We look for a volume per atom of 12.59 Å³, within 0.50 Å³, among 14 crystals that contain aluminium. Each candidate is calculated separately. The method is SevenNet-l3i5, the program SevenNet.

For each candidate we already know the mean atomic mass:

```
candidate            mean atomic mass (u)
Sc4AlN5 (I4/mmm)                     27.7
Al3WMo2O12 (C2/m)                    36.0
MgSc2ZnAl2O8 (Imm2)                  25.8
AlPd3 (Cu3Au type)                   86.6
GaAl3N4 (P-43m)                      25.8
ScAlN2 (Pmm2)                        25.0
Ti3AlC2 (P6_3/mmc)                   32.4
CeAlGe (I4_1md)                      79.9
Al3CoNiCu (Amm2)                     43.7
Al5InN6 (P3m1)                       27.8
Al2In2As3P (Fmm2)                    67.4
Al3InN4 (Pmn2_1)                     31.5
Al4Ni3 (C2/m)                        40.6
Al2Co3Cu3 (R-3m)                     52.7
```

Earlier results for crystals that contain aluminium show a pattern. Those with a higher mean atomic mass mostly have a larger volume per atom. We use this to choose the next candidate. The first candidate is CeAlGe. Its volume per atom comes out as 22.35 Å³. This lies above the target. So we move to a lower mean atomic mass. Al3WMo2O12 has 36.0 u and gives 10.43 Å³. A linear estimate through the two most recent results gives a mean atomic mass of about 44.0 u. Of the candidates still available, Al3CoNiCu lies nearest at 43.7 u, and its result is 12.28 Å³. That is close enough. Al3CoNiCu gives 12.28 Å³, which matches the target of 12.59 Å³.